## Which biaxial strain in the (001) plane gives VPt2Si3 (Pmc2_1) the wanted volume per atom

The goal is the biaxial strain in the (001) plane that brings the volume per atom of VPt2Si3 (Pmc2_1) to 14.67 Å³, with a tolerance of 0.05 Å³. The runs use r2SCAN in VASP 6.6.1. We can run calculations only at -2.4, -1.2, 0, +1.2 and +2.4 %.

A first run at 0 % returns 14.29 Å³. Because stretching a crystal usually gives it more volume, a result that is too low points to +1.2 % as the next setting. That run gives 14.53 Å³. The last two runs, joined by a straight line, point to roughly +1.9 %. At +2.4 %, the nearest available setting, the result is 14.77 Å³. Between +1.2 % and +2.4 % there is no further setting, and the target of 14.67 Å³ sits between their results. Neither is within the tolerance. The search reports +2.4 % as the closest, at 14.77 Å³, and estimates by a straight line that the target lies near +1.9 %.